From a set of 10 crystals that contain phosphorus, a crystal with a maximum zone-centre phonon frequency without LO shift of 599 cm⁻¹ is sought, with a tolerance of 5 cm⁻¹. The maximum zone-centre phonon frequency without LO shift is computed for one candidate at a time using PET-OMat-S in UPET.

For all candidates, the mean nearest-neighbour distance has already been calculated. The values are collected below.

| candidate | mean nearest-neighbour distance (Å) |
|---|---|
| Cu2PI (R-3m) | 2.53 |
| Nb3P2C (R32) | 2.45 |
| Al3SbP2 (I-4m2) | 2.46 |
| Ba2NaLiP2 (P-62m) | 3.04 |
| In5B2As3P4 (R3m) | 2.38 |
| AlIn3P4 (Cm) | 2.48 |
| Hf3P2S3 (P-62m) | 2.56 |
| Al2In3AsP4 (R3m) | 2.47 |
| In2TlP3 (I-4m2) | 2.59 |
| Al7As6P (R3m) | 2.46 |

Among crystals that contain phosphorus, a larger mean nearest-neighbour distance has mostly been found together with a lower maximum zone-centre phonon frequency without LO shift in earlier results, and the search is directed accordingly.

1. For Al3SbP2, the first crystal considered, the calculation gives 402 cm⁻¹.
2. The value lies below the target. The search therefore moves to In5B2As3P4, whose mean nearest-neighbour distance of 2.38 Å is smaller, and obtains 602 cm⁻¹.

With this result the search is complete after two runs. The crystal matches 599 cm⁻¹ within the tolerance.